**A search over crystals of space group R3m for a given maximum zone-centre phonon frequency without LO shift**

Using SevenNet-l3i5 in SevenNet, the maximum zone-centre phonon frequency without LO shift of 9 crystals of space group R3m is calculated one at a time until one comes to 171.3 cm⁻¹, within 10.0 cm⁻¹.

Here is the volume per atom of each candidate, as known from earlier calculations:

| candidate | volume per atom (Å³) |
|---|---|
| Ru4GeC3 | 13.312 |
| Pt4Si3Ge | 15.370 |
| Sc2Zn3O6 | 12.589 |
| ZrVC | 13.963 |
| TaNb3Co8 | 12.766 |
| Zn2Cd3Te5 | 33.619 |
| Zn5Te2Se2S | 25.331 |
| ZrTaSiC | 15.059 |
| Al3In2As3P2 | 24.711 |

What helps here is that, for crystals of space group R3m, earlier results show a larger volume per atom mostly going with a lower maximum zone-centre phonon frequency without LO shift. I picked candidates on that basis. Starting with TaNb3Co8, the result was 329.7 cm⁻¹. Since the result is above the target, I moved to a larger volume per atom and took Pt4Si3Ge (15.370 Å³), which gave 328.6 cm⁻¹. Too high, so the search moved to a larger volume per atom. The next candidate, Al3In2As3P2 with 24.711 Å³, gave 419.5 cm⁻¹. Here the rule of thumb failed: Al3In2As3P2 moved the result away from the target. Other things besides the volume per atom play a part, and the search went on. Since the result is above the target, I moved to a larger volume per atom and took Zn2Cd3Te5 (33.619 Å³), which gave 169.0 cm⁻¹. Since that is close enough to 171.3 cm⁻¹, this crystal is the one the search was meant to find, and the search ends after four runs.